**Matching a target band gap within crystals that contain zinc**

Problem: from 11 crystals that contain zinc, find a crystal with a band gap of 1.250 eV (tolerance 0.060 eV). The band gap is computed with PBE in GPAW for one candidate at a time. The crystal structures were relaxed beforehand with r2SCAN. The mean atomic mass of each candidate is already known and listed below.

| candidate | structure | mean atomic mass (u) |
|---|---|---|
| ZnCdTe2 | P-4m2 | 108.25 |
| Zn3CdTe2S2 | Cmm2 | 78.48 |
| HgZnTe2 | R-3m | 130.29 |
| Mg2Zn3CdO6 | Cm | 37.76 |
| ZnCd3S4 | Cm | 66.36 |
| ZnCdTe2 | R3m | 108.25 |
| Mg4ZnSe2S3 | Imm2 | 41.67 |
| Zn3Hg3Te5Se | P3m1 | 126.24 |
| ZnCdTe2 | I-42d | 108.25 |
| MgZn5Se3S3 | P3m1 | 57.02 |
| Zn3CdTe4 | Pm-3m | 102.37 |

For crystals that contain zinc, earlier results suggest that a higher mean atomic mass usually comes with a smaller band gap, so the choice follows that trend.

First, ZnCdTe2 (R3m) is calculated, with a band gap of 0.747 eV. The result is below the target. The next candidate should have a lower mean atomic mass, and Zn3CdTe2S2 (mean atomic mass 78.48 u) gives 0.727 eV. The rule of thumb fails for Zn3CdTe2S2, whose result moved away from the target. The mean atomic mass is a guide, not a complete description, and further candidates are needed. A candidate with a lower mean atomic mass should bring the value up. The next one is MgZn5Se3S3, whose mean atomic mass is 57.02 u, and it gives 1.622 eV. A linear estimate places the target near a mean atomic mass of 65.94 u. The next candidate is ZnCd3S4 (66.36 u), the closest of those remaining, with a result of 1.250 eV. Its result lies within the tolerance, so this is the crystal that was looked for.